**Searching crystals that contain lutetium for a target band gap**

The task: find one of 13 crystals that contain lutetium whose band gap is 4.27 eV, within 0.20 eV. We calculate candidates one by one with PBEsol in ABINIT.

We already know the volume per atom of every candidate from earlier calculations. Here they are.

\begin{tabular}{lrr}
\hline
candidate & structure & volume per atom (Å³) \\
\hline
LuAl2 & cubic Laves & 18.771 \\
LuAl2GaO6 & R3 & 9.908 \\
LuBi2IO4 & P4/mmm & 17.747 \\
LuBi2BrO4 & P4/mmm & 16.734 \\
LuAlO3 & I4/mcm & 9.751 \\
Lu2SO2 & P-3m1 & 15.011 \\
NaLu2AgO4 & I-4m2 & 13.116 \\
LuYScAlO6 & R3 & 11.697 \\
LuS & rock salt & 18.998 \\
LuRh2 & cubic Laves & 16.689 \\
LuAlO3 & R3c & 9.985 \\
LuCuIN & P3m1 & 19.401 \\
LuYSc2O6 & R3 & 12.613 \\
\hline
\end{tabular}

Among crystals that contain lutetium, a larger volume per atom mostly goes with a smaller band gap, as earlier results show. This guides our next pick.

1. The search begins with LuBi2IO4, at a band gap of 1.44 eV.
2. The result lies below the target. The next candidate needs a smaller volume per atom. We take LuYSc2O6 (12.613 Å³) and get 4.33 eV.

That matches the target of 4.27 eV, and we stop here after two runs.